# Strain along [111] under uniaxial stress as a means of setting the Fermi velocity of CrRh3 (Cu3Au type)

The aim is to find the strain along [111] under uniaxial stress at which CrRh3 (Cu3Au type) has a Fermi velocity of 5.166 ×10⁵ m/s, to within 0.020 ×10⁵ m/s. Calculations were carried out with LAK in VASP. The crystal structures used here had previously been relaxed with r2SCAN. The setting may take the values 0, +1.2, +2.4 and +3.6 % and no others.

The first run, at +3.6 %, gives 4.850 ×10⁵ m/s.

With the first run at the outermost setting and its value too low, only settings on the opposite side are left to consider. The next run, at +2.4 %, gives 4.978 ×10⁵ m/s.

According to a straight line through the last two values, the target should be met at roughly +0.6 %. The run at +1.2 %, the nearest setting available, gives 5.086 ×10⁵ m/s.

From a linear estimate based on the last two runs, about +0.3 % is expected to give the target. The calculation is therefore run at 0 % and returns 5.168 ×10⁵ m/s.

The tolerance is satisfied with this run, which concludes the search after four runs.